Calculations with LDA in SIESTA are used to track down the pressure at which the lattice parameter a of NbW2MoSe8 (Imm2) comes to 3.290 Å, allowing a margin of 0.002 Å. Because runs can only be performed at 0, 1.5, 3 and 4.5 GPa, the question comes down to choosing among these settings.

The search begins at 0 GPa, where the result is 3.307 Å.

It is known that pressure usually shortens the lattice parameters. Since the value found so far is too high, the search shifts accordingly to 3 GPa, where the result is 3.277 Å.

On a linear estimate, the target lies at about 1.7 GPa. The nearest setting that can be used is 1.5 GPa, and it gives 3.291 Å.

That falls inside the tolerance, which brings the search to a close.